The aim is to find the biaxial strain in its plane at which the ionisation energy of CdI2 (single layer) reaches 6.50 eV, within 0.01 eV. Calculations with PBEsol in Quantum ESPRESSO 7.5 are used to answer this. At settings other than 0, +1, +2 and +3 %, no runs could be done.

We start at 0 %, which gives 6.29 eV. With the first run at the limit of the range and its value too low, only the settings on the far side were left to try. +2 % came next and gave 6.43 eV.

The last two runs give a linear estimate of about +3.0 %. The nearest setting to this is +3 %, where the result is 6.49 eV. This meets the target within the tolerance, which ended the search.